Among 14 crystals of three elements, one with a band gap of 1.673 eV (tolerance 0.200 eV) is sought. Each candidate is calculated separately, WC in ABINIT. The calculations used structures previously relaxed with PBE.

Candidates with their known mean atomic mass:

```
candidate     structure  mean atomic mass (u)
Li5Br4Cl         I4/mmm                    39
GeSnO4          P-42_1m                    43
Ta2Al9W            Fmmm                    66
MgZnO2             P3m1                    30
Si3SnO8              C2                    28
CeSO       half-Heusler                    63
ZrWS2              Pmm2                    85
ScAlAs2            P3m1                    55
SiGeO4             Cmmm                    27
CaCdF4           P4/mmm                    38
CaV2C2             P4mm                    33
TiSi3O8              C2                    22
TaRu2Sn         Heusler                   125
LiNbO3             R-3c                    30
```

Among crystals of three elements, a higher mean atomic mass has mostly gone with a smaller band gap in earlier results. The search uses this to pick candidates. The search starts at SiGeO4, which gives a band gap of 2.622 eV. The result is too high. Moving to a higher mean atomic mass, GeSnO4 at 43 u gives 0.578 eV. Drawing a straight line through the last two results gives about 34 u for the mean atomic mass. Of those left, CaV2C2 (33 u) is nearest: 0.000 eV. CaV2C2 went the wrong way despite its mean atomic mass, so the mean atomic mass alone does not decide. Continuing. To bring the value up, Si3SnO8 is chosen for its lower mean atomic mass (28 u). Result: 3.448 eV. Too high. MgZnO2, whose mean atomic mass is 30 u, is higher in mean atomic mass and gives 1.620 eV. This crystal meets the target within the tolerance. The search stops here.